### Screening crystals that contain barium for a target formation energy

The question is which of 9 crystals that contain barium has a formation energy of -2.1121 eV/atom, within 0.0700 eV/atom. The formation energy is calculated for one candidate at a time, with PBEsol in VASP.

The mean nearest-neighbour distance of every candidate is known from earlier calculations. It is shown below.

| candidate | structure | mean nearest-neighbour distance (Å) |
|---|---|---|
| BaSr2Zr3O9 | P4/mmm | 2.239 |
| BaSr2Cl6 | P-6 | 3.014 |
| BaGaBO4 | Pnma | 1.683 |
| BaSrBiCl | P4/mmm | 3.305 |
| BaCa3Pd2O6 | C2 | 2.113 |
| Ba2Zr3SnO9 | P4/mmm | 2.250 |
| BaSrS3 | I4_1md | 2.644 |
| BaTl2 | P6_3/mmc | 3.238 |
| BaTiSe3 | Amm2 | 2.613 |

For crystals that contain barium, earlier results link mean nearest-neighbour distance and formation energy. When the mean nearest-neighbour distance is larger, the formation energy is mostly higher as well. This guides the search.

1. We start with BaGaBO4. The calculation gives -2.5221 eV/atom.
2. This is below the target. A larger mean nearest-neighbour distance should help. BaCa3Pd2O6 has a mean nearest-neighbour distance of 2.113 Å, and its result is -2.1486 eV/atom.

This crystal meets the target within the tolerance. No further candidates are needed.